We look for the crystal among 10 crystals of space group R3m whose maximum zone-centre phonon frequency without LO shift is 110.5 cm⁻¹, within 9.0 cm⁻¹, and calculate the maximum zone-centre phonon frequency without LO shift of one candidate at a time with PBE in VASP.

For each candidate, earlier calculations already provide the bulk modulus. The following table summarises these values.

```
candidate    bulk modulus (GPa)
BaYbPBr                    31.1
GaInAs2                    53.1
CsKICl                     11.1
NaSbSeS                    39.4
Si9Sn                      79.2
Al2Ga2Sb3As                50.0
MgHg4S5                    51.2
ZnCdSeS                    55.1
AlGaSbP                    60.5
Al7As5P2                   71.4
```

Earlier results for crystals of space group R3m show that those with a higher bulk modulus mostly have a higher maximum zone-centre phonon frequency without LO shift, and this guides the choice of the next candidate.

We begin with Al7As5P2 and obtain 440.1 cm⁻¹.

Too high, so we pick a crystal with a lower bulk modulus. The choice is CsKICl, at 11.1 GPa, which gives 110.5 cm⁻¹.

This matches the target of 110.5 cm⁻¹, and the search stops after two runs.